## Matching a set degree of spin polarisation near the Fermi level among crystals that contain aluminium

This search covers 12 crystals that contain aluminium. It seeks a degree of spin polarisation near the Fermi level of 18.2 % (tolerance 3.0 %) and calculates it with rSCAN in VASP for one candidate at a time. Before these calculations, each structure was relaxed with PBE.

The mean atomic mass of each candidate is already known:

```
candidate           mean atomic mass (u)
Sc2AlRuO6 (R3)                     31.40
TiAlCoAg (P4mm)                    60.41
MnAlPt2 (Heusler)                 118.02
Nb3Mn3Al2 (R3m)                    62.19
MnAlGa2 (Heusler)                  55.34
La2AlNiO6 (R-3)                    45.95
Ti2AlRuO6 (R3)                     31.98
La2AlFeO6 (P4/mmm)                 45.66
AlCo2Ni (I4/mmm)                   50.89
MnAlAu2 (Heusler)                 118.97
AlCo2Ag2As (P3m1)                  72.58
Tb3Al (Cu3Au type)                125.94
```

Earlier results show a pattern for crystals that contain aluminium. Those with a higher mean atomic mass mostly have a lower degree of spin polarisation near the Fermi level, which guides the next pick.

First: MnAlGa2, with a degree of spin polarisation near the Fermi level of 38.7 %. The result exceeds the target, so the search moves to a higher mean atomic mass: AlCo2Ag2As (72.58 u) yields 38.4 %. Too high. Next comes MnAlPt2, with a higher mean atomic mass of 118.02 u, giving 16.9 %. This crystal is the one looked for, found after three runs.